Runs with MACE-MPA-0 in MACE are used to find the share of Hf replaced by Al that brings the formation energy of Hf5NbC6 (C2/m) to -0.933 eV/atom, within 0.060 eV/atom. The choice is limited to 0, 20, 60, 80 and 100 %, since runs are possible only there.

The search starts at 20 %, which gives -0.659 eV/atom. Too high, but a single run gives no direction. A second run at 60 % gives -0.166 eV/atom. Wrong direction: the next run, at 0 % on the other side, gives -0.956 eV/atom. That lies close enough to the target of -0.933 eV/atom, and the search stops here. By interpolation, the value -0.933 eV/atom itself lies at about 1.5 %.

All runs described above are collected here in order.

| share replaced (%) | formation energy (eV/atom) |
|---|---|
| 20 | -0.659 |
| 60 | -0.166 |
| 0 | -0.956 |